Objective: identify which of 9 crystals that contain tin has a band gap of 0.876 eV, within 0.100 eV. The band gap is calculated with PBE in CP2K 2026.2, one candidate at a time. Before these calculations, all structures had been relaxed with PBEsol.

The candidates and their known mean atomic mass values are as follows.

```
candidate            mean atomic mass (u)
InAu2Sn (P3m1)                     156.87
CoCu2Pd3Sn6 (P-3m1)                101.46
Ti2Pt2SnPb (P-4m2)                 135.30
Cs4SnPb3F12 (Im-3m)                 75.00
GaInSn2O6 (R3)                      51.80
Hf2SiSnO8 (Cmm2)                    52.65
Zr2SnC (P6_3/mmc)                   78.29
ZrHfGeSnO8 (I-4)                    49.09
HfNbSn2O6 (Fm-3m)                   60.48
```

Among crystals that contain tin, mean atomic mass and band gap mostly move in opposite directions in earlier results: a higher mean atomic mass goes with a smaller band gap. The search uses this.

The search starts with InAu2Sn, which gives 0.000 eV. To raise the value, a crystal with a lower mean atomic mass is taken: Ti2Pt2SnPb, at 135.30 u. Its result is 0.822 eV. This crystal satisfies the requirement, so no further candidates are checked. Total: two runs.